Tuning the density of states near the Fermi level of RuGe2 (fluorite) by thickness of a film with (111) faces

The target is a density of states near the Fermi level of 0.709 states/eV per atom for RuGe2 (fluorite), with a tolerance of 0.006 states/eV per atom. We vary the thickness of a film with (111) faces and compute each setting with PBEsol in CP2K 2026.2. Runs are possible only at 6.8, 10.2, 13.5 and 16.9 Å, and the search therefore stays within this set.

Starting at 6.8 Å, we find 0.583 states/eV per atom. The first run uses the outermost setting and returns a value that is too low, so every remaining candidate lies on one side of it. The next run uses 10.2 Å and gives 0.636 states/eV per atom.

The value moves toward the target but falls short, so we go further, to 13.5 Å, and obtain 0.644 states/eV per atom. Since the last step helps but does not reach the target, we move on to 16.9 Å and find 0.711 states/eV per atom. That meets the tolerance, so no further run is needed.